### Crystals of space group P4/mmm: screening by elastic constant C44

The question here is which of the 10 crystals of space group P4/mmm comes to an elastic constant C44 of 77.87 GPa, to within 6.00 GPa. Calculations are done one candidate at a time, with PBEsol in GPAW.

Previous calculations supply the volume per atom of each candidate, shown in the table that follows.

```
candidate   volume per atom (Å³)
TaCuIr2                   14.205
Cs2LiInCl6                27.889
GaFe2Co3                  11.306
Al2Ru                     16.608
Rb2LiInCl6                26.977
HfTiB2                    12.676
CdPdO2                    12.200
K2LiInCl6                 26.396
CsCuICl                   38.663
NiW                       12.967
```

Earlier results for crystals of space group P4/mmm show that those with a larger volume per atom mostly have a lower elastic constant C44, and this guided the choice of candidates.

First candidate: CsCuICl, 2.80 GPa.

To bring the value up, a candidate with a smaller volume per atom is needed. Cs2LiInCl6, whose volume per atom is 27.889 Å³, gives 10.84 GPa.

The value is below the target, so Al2Ru is chosen for its smaller volume per atom of 16.608 Å³. Its result is 74.76 GPa.

The search ends with this crystal, whose result is within the tolerance.